Search over biaxial strain in the (10-10) plane for a specified Fermi velocity of TaNbN2 (P-6m2)

The aim is to find the biaxial strain in the (10-10) plane that brings the Fermi velocity of TaNbN2 (P-6m2) to 4.215 ×10⁵ m/s, within a tolerance of 0.020 ×10⁵ m/s. The calculations are carried out with PBEsol in CP2K. The accessible settings are limited to 0, +1.2, +2.4 and +3.6 %, and the answer is therefore confined to these values.

The first run, at 0 %, gave 4.689 ×10⁵ m/s. Because the first run was made at the extreme setting and its result was too high, the search can proceed in one direction only. The run at +2.4 % followed and gave 4.216 ×10⁵ m/s. This result falls within the accepted tolerance around the target of 4.215 ×10⁵ m/s. No further setting was tested.